Here we search among 16 crystals that contain cadmium for one with a Debye temperature of 357 K, within 8 K. Each candidate is calculated in turn with SevenNet-0 in SevenNet. From earlier calculations, the mean nearest-neighbour distance of each candidate is already known, and the table below lists these values.

| candidate | structure | mean nearest-neighbour distance (Å) |
|---|---|---|
| Mg6CdSn | P4/mmm | 3.14 |
| MgZn3Cd2O6 | R3 | 2.03 |
| MgZnCd2O4 | R3m | 2.05 |
| ZnCd2TeSeS | Pmn2_1 | 2.57 |
| MnCdSe2 | I-42d | 2.59 |
| ScInCdO4 | R3m | 2.14 |
| MgZn6CdO8 | Pm | 2.01 |
| CdGeN2 | P2_1/c | 1.97 |
| Ti2ZnCdO6 | R3 | 1.94 |
| MgZn2CdS4 | P3m1 | 2.40 |
| GaCdCuS3 | Cm | 2.34 |
| Cd2PbTe2Se | Imm2 | 2.84 |
| CdSnF4 | R-3m | 2.41 |
| CdPbSe2 | P4/mmm | 3.00 |
| Cd5S4O | I-4m2 | 2.48 |
| Mg2ZnCd2O5 | Cm | 2.04 |

For crystals that contain cadmium, earlier results suggest that the Debye temperature is mostly lower where the mean nearest-neighbour distance is larger. We let this guide the search.

1. We start with Cd5S4O, which gives 205 K.
2. The result is below the target, so we pick a crystal with a smaller mean nearest-neighbour distance. CdGeN2, at 1.97 Å, gives 357 K.

This is the crystal we were looking for, and the search ends here.